At which thickness of a hydrogen-capped film with (10-10) faces does the electron affinity of SiC (wurtzite) reach 2.120 eV, within 0.020 eV? Calculations with PBEsol in VASP are used to answer this. The crystal structures had been relaxed beforehand with PBE. Calculations are available at 8, 10.7, 13.4 and 16.1 Å and at no other settings.

The first run, at 16.1 Å, gives 2.498 eV.

The first run was placed at one end of the range of settings, and its result came out too high. Only settings on one side are left to try, so the search moves to 13.4 Å, which gives 2.422 eV.

Still short of the target after a step in the correct direction, the search continues at 8 Å, which gives 2.114 eV.

That is close enough to the target of 2.120 eV, so no further run is needed.